A target effective electron mass among crystals of four elements

Which of 11 crystals of four elements has an effective electron mass of 0.5 mₑ, within 0.1 mₑ? The effective electron mass is calculated for one candidate at a time with vdW-DF-cx in SIESTA 5.4.2. The geometries come from a prior relaxation with PBE.

From earlier calculations, the candidates have the following band gaps:

| candidate | structure | band gap (eV) |
|---|---|---|
| Sr2ZrPbO6 | P4/mbm | 1.109 |
| SiGe2SnO8 | Cmm2 | 1.167 |
| Sr4AlSbO8 | C2/m | 2.321 |
| Y2ZrS2N2 | P-6m2 | 0.772 |
| MgZnSn2O6 | R3 | 1.794 |
| CsRbGe2Br6 | P4/mmm | 0.669 |
| Sc2Al2InN5 | Cm | 1.613 |
| HfTiCd2O6 | I4/m | 1.410 |
| ZrHfTiO6 | P3m1 | 1.882 |
| GaIn2BN4 | Pm | 0.498 |
| Ba2SrTi3O9 | Amm2 | 2.196 |

Earlier calculations on crystals of four elements show band gaps and effective electron masses rising mostly together: a larger band gap tends to come with a larger effective electron mass. The search relies on this.

1. HfTiCd2O6 is calculated first and gives 0.3 mₑ.
2. The result lies below the target. A crystal with a larger band gap comes next, Sc2Al2InN5 (1.613 eV), and gives 0.5 mₑ.

This crystal is the match, and the search concludes.